A mean nearest-neighbour distance of 2.07 Å, within 0.02 Å, was sought among 12 crystals of space group Pmn2_1 by calculating one candidate at a time with PBEsol in Quantum ESPRESSO 7.5. For all candidates, the mean atomic mass is known in advance, as listed below.

| candidate | mean atomic mass (u) |
|---|---|
| ZrTiN | 51 |
| NiRuGe2 | 76 |
| Cs4PF | 97 |
| AlBP2 | 25 |
| PdPtSi2 | 89 |
| Ba2CdHgS4 | 89 |
| NiIrSi2 | 77 |
| CdPbS2 | 96 |
| TiWN | 82 |
| TiRuSi2 | 51 |
| Hf2GaSi | 114 |
| InPt2As | 145 |

Among crystals of space group Pmn2_1, a higher mean atomic mass has been found in earlier results to go mostly with a larger mean nearest-neighbour distance, and the choice of candidates was guided accordingly.

For NiIrSi2, the first candidate, the calculation gave 2.34 Å. The target having been exceeded, TiRuSi2 was chosen for its lower mean atomic mass of 51 u. Its calculation gave 2.45 Å. Contrary to expectation, the result for TiRuSi2 lies further from the target, so the mean atomic mass alone is not decisive. Further candidates were then calculated. A crystal with a lower mean atomic mass was needed after this high value, and AlBP2, at 25 u, was calculated, giving 2.07 Å. The search was accordingly concluded, this crystal being the one that was looked for.